Target: a minimum direct gap of 2.241 eV for MgZn2O3 (Imm2), within 0.040 eV. Parameter: thickness of a film with (010) faces. Method: PBEsol in Quantum ESPRESSO 7.5. Permitted settings for the runs: 4.8, 9.7, 14.5 and 19.4 Å.

The first run, at 9.7 Å, gives 1.806 eV. Too low. With a single point the direction is undetermined, so 14.5 Å is tried next and gives 1.632 eV.

The result moved away from the target. A run on the opposite side, at 4.8 Å, yields 2.253 eV. The result is within the tolerance, so no further runs are needed. Total: three runs.